**Data on Pb (fcc): maximum zone-centre vibration frequency versus share of Pb replaced by Cd**

At which share of Pb replaced by Cd does the maximum zone-centre vibration frequency of Pb (fcc) come to 123.4 cm⁻¹, within 3.0 cm⁻¹? The question was answered with PBEsol calculations carried out in VASP. Runs are available at 0, 25, 50, 75 and 100 % and at no other settings, which means the setting in question can only be one of these.

The search begins at 75 %, where the result is 106.8 cm⁻¹. Being too low, this value calls for a second run to settle the direction, made at 50 % and giving 99.2 cm⁻¹. The last step went the wrong way, so the next run is placed on the other side, at 100 %, and gives 121.8 cm⁻¹. This lies within the tolerance, so the search ends here after three runs.

Each run mentioned above appears in the table that follows, listed in the sequence in which it was made.

| share replaced (%) | max. vibration at Γ (cm⁻¹) |
|---|---|
| 75 | 106.8 |
| 50 | 99.2 |
| 100 | 121.8 |